The aim is to find, among 15 crystals of space group P-4m2, one whose density is 10.6 g/cm³ within 0.3 g/cm³. Candidates are done one at a time, with PET-OMat-S in UPET.

The candidates and their known mean atomic mass are as follows:

| candidate | mean atomic mass (u) |
|---|---|
| AlSbAs2 | 75 |
| B2AsN | 28 |
| NiPd2PtSi2 | 87 |
| NiPd2IrGe2 | 102 |
| BeSnS2 | 48 |
| Cs3KLi2La2Cl12 | 58 |
| AlGa2SbN4 | 43 |
| ZnSnP2 | 62 |
| Ga2FeMoGe2 | 73 |
| Zr2HfNbO8 | 48 |
| SrPdPt | 130 |
| VSi5C6 | 22 |
| Ga2AsP | 61 |
| Ga3InSb4 | 101 |
| Zr2HfTiO8 | 45 |

In crystals of space group P-4m2, mean atomic mass and density mostly rise together, according to earlier results. So a higher mean atomic mass points to a higher density. This guides the choice.

First comes Zr2HfTiO8, with a density of 6.7 g/cm³. That is too low. The next candidate has a higher mean atomic mass. It is Ga3InSb4, at 101 u, and it gives 5.3 g/cm³. Ga3InSb4 moved the result the wrong way despite its mean atomic mass. The mean atomic mass does not decide everything. The search continues. With the result too low, SrPdPt came next because of its higher mean atomic mass (130 u). It gave 10.5 g/cm³. This crystal meets the target of 10.6 g/cm³. The search stops here.